The task is to find the share of O replaced by N at which ScInSi2O7 (C2) has a lattice parameter b of 8.583 Å, to within 0.003 Å. The calculations use PBEsol in VASP 6.6.1. Only the settings 0, 4.76, 7.14 and 14.29 % are available for runs.

Starting at 7.14 % gives 8.606 Å. This is too high, and one run does not show which way to go. A second run at 4.76 % gives 8.599 Å. The direction was right, the step too short. Going further to 0 % gives 8.582 Å. The result lies within the tolerance, and the target of 8.583 Å is met after three runs.